At what pressure does Cs3Sb2Cl9 (P321) reach a band gap of 1.75 eV, to within 0.03 eV? Calculations with PBEsol in VASP answer this. We can run calculations at 0, 2, 4, 6 and 8 GPa and at no other settings.

At 2 GPa, the first value obtained is 2.01 eV. The value is too high, but one run alone does not tell us which way to move. A second run at 4 GPa gives 1.86 eV. From a straight line through the last two runs, the target should lie near 5.5 GPa. A run at 6 GPa, the nearest setting on offer, gives 1.73 eV. That is within the tolerance, and the search is complete.

Summary of runs, earliest first:

| pressure (GPa) | band gap (eV) |
|---|---|
| 2 | 2.01 |
| 4 | 1.86 |
| 6 | 1.73 |